## Worked exercise: searching crystals of space group P4/nmm for a given effective hole mass

Calculations with PBEsol in Quantum ESPRESSO 7.5, one candidate at a time, are used to find which of 10 crystals of space group P4/nmm has an effective hole mass of 0.874 mₑ, within 0.030 mₑ.

Earlier calculations give the band gap of each candidate, listed in the table below.

| candidate | band gap (eV) |
|---|---|
| BaCuTeF | 0.8 |
| CsLiTe | 2.2 |
| BaCuSeF | 1.3 |
| YClO | 4.9 |
| LaSF | 1.3 |
| BaCuSF | 1.5 |
| RbLiSe | 2.4 |
| Na2GaH4ClO4 | 4.1 |
| BaSrHfSnO6 | 2.5 |
| LiBeP | 1.1 |

For crystals of space group P4/nmm, earlier results suggest that the effective hole mass tends to be larger when the band gap is larger. We let this guide the search. The first candidate is Na2GaH4ClO4, and its effective hole mass comes out as 4.232 mₑ. We are above the target, so we move to BaCuTeF, with a smaller band gap of 0.8 eV. Its result is 0.474 mₑ. From a straight line through the last two results we estimate a band gap of 1.2 eV. The nearest candidate left is LiBeP, with 1.1 eV, giving 0.354 mₑ. Here the guide fails, since LiBeP moved away from the target. The band gap is only part of the story, so we keep searching. Since the value is too low, we look for a larger band gap. BaCuSF, at 1.5 eV, gives 0.872 mₑ. That matches the target of 0.874 mₑ, and the search is complete.